**Setting the volume per atom of Li3Sb (P6_3/mmc) by adjusting the biaxial strain in the (0001) plane**

To find the biaxial strain in the (0001) plane at which the volume per atom of Li3Sb (P6_3/mmc) comes to 20.0 Å³ (within 0.1 Å³), I ran optB88-vdW calculations in SIESTA. As for the grid, it covers 0, +1.2, +2.4 and +3.6 % and nothing in between, since no other settings could be run.

I began at +3.6 % and got 21.4 Å³. Here the physics helps: stretching a crystal usually gives it more volume. With the current value too high, the search moves to +2.4 %, giving 20.9 Å³. A straight line through the last two runs reaches the target at about +0.2 %. The nearest available setting is 0 %, which gives 20.0 Å³. That is within tolerance of the target, so the search stops here.